Here, 10 crystals that contain indium are candidates. One of them should have a density of 5.18 g/cm³, within 0.02 g/cm³. The candidates are calculated one by one with PBE+D3(BJ), using Quantum ESPRESSO. The mean atomic mass is already known for each candidate. It is listed below.

| candidate | structure | mean atomic mass (u) |
|---|---|---|
| InAlSb2 | P-4m2 | 96.3 |
| Ga4In4Se7S | P3m1 | 82.7 |
| GaInSeS | Cm | 73.9 |
| Ga3InSe3S | P3m1 | 74.1 |
| In4Se3S | C2/m | 91.0 |
| GaInSbP | R3m | 84.3 |
| Ga2In2Se3S | P3m1 | 79.8 |
| GaInS2 | P6_3mc | 62.2 |
| AlInAs2 | P-4m2 | 72.9 |
| In2Te3 | P-3m1 | 122.5 |

Earlier results for crystals that contain indium show that those with a higher mean atomic mass mostly have a higher density. This is used to guide the choice.

1. For GaInS2, taken first, a density of 4.35 g/cm³ is found.
2. This is too low. So a crystal with a higher mean atomic mass is taken next: GaInSbP, with 84.3 u. It gives 5.16 g/cm³.

This crystal is accordingly the one looked for, and no further crystals are examined.